Which of 12 crystals that contain lead has a minimum direct gap of 0.57 eV, within 0.10 eV? To find out, we calculate the minimum direct gap for one candidate after another with HSE06 in VASP 6.6.1. The geometries were taken from an earlier relaxation with r2SCAN.

For guidance, the table below gives the known mean atomic mass of each candidate.

\begin{tabular}{lr}
\hline
candidate & mean atomic mass (u) \\
\hline
Ta2Pb3O8 (C2) & 85.50 \\
MnPbSbF (P4/nmm) & 100.72 \\
PbZrO3 (P4mm) & 69.28 \\
SiPbO3 (Amm2) & 56.66 \\
TaAlPb2O6 (P4/mmm) & 71.83 \\
CaHf2PbO6 (P4/mmm) & 70.03 \\
CaTi2PbO6 (P4mm) & 43.90 \\
CsPbI3 (Pnma) & 144.16 \\
SnPb2Te2Se (Imm2) & 144.55 \\
ZrTiPb2O6 (Pmm2) & 64.95 \\
Pb6Te3SeS2 (Pmmm) & 147.42 \\
HgPbS2 (R-3m) & 117.98 \\
\hline
\end{tabular}

Among crystals that contain lead, a higher mean atomic mass has mostly gone together with a smaller minimum direct gap in earlier results. We use this to choose the next candidate.

1. A first calculation for MnPbSbF gives a minimum direct gap of 0.81 eV.
2. The target lies below this value. The next crystal should have a higher mean atomic mass, and HgPbS2, at 117.98 u, is chosen. Its result is 1.44 eV.
3. With HgPbS2 the value moved the wrong way, so factors other than the mean atomic mass must play a part. The search goes on. Because the result is too high, we choose CsPbI3 next, whose mean atomic mass of 144.16 u is higher. Its value is 3.29 eV.
4. The result for CsPbI3 moved away from the target, against the rule of thumb, so the mean atomic mass is clearly not all that counts. The search continues. Because the result is too high, we choose Pb6Te3SeS2 next, whose mean atomic mass of 147.42 u is higher. Its value is 0.50 eV.

Since the result agrees with the target value, 0.57 eV, within the tolerance, this is the crystal we wanted.